Adjustment of biaxial strain in the (110) plane to a target minimum direct gap in PbTiO3 (P4mm)

The target is a minimum direct gap of 2.822 eV for PbTiO3 (P4mm), with a tolerance of 0.008 eV. The biaxial strain in the (110) plane is varied between runs, each calculated with vdW-DF-cx in VASP 6.6.1. All calculations use structures relaxed beforehand with PBE. At settings other than -3.6, -2.4, -1.2 and 0 %, no runs could be done.

A first run is made at 0 %. It gives 2.864 eV.

The value from the first run is too high, and that run used the extreme setting. Accordingly, the search continues on the one remaining side with -1.2 %, which gives 2.850 eV.

A linear estimate from the last two results places the target near -3.6 %. The run is made at -3.6 %, the closest available setting, and yields 2.702 eV.

The target lies between the results at -3.6 % and -1.2 %. The next run is therefore at -2.4 %, between the two, and gives 2.825 eV.

The result therefore agrees with the target of 2.822 eV within the tolerance, and no further run is needed.